The question was at which biaxial strain in the (0001) plane the density of MoC (WC type) comes to 8.790 g/cm³, within 0.020 g/cm³. We answered it with r2SCAN calculations in the unnamed code. Calculations are available only at -0.75, 0, +0.75 and +1.5 %.

We started at 0 % and obtained 8.671 g/cm³.

So far the result is too low. It is known that stretching a crystal usually lowers its density. The search therefore moves to −0.75 %. There the value is 8.778 g/cm³.

This lies within the tolerance of the target value. No further runs are needed.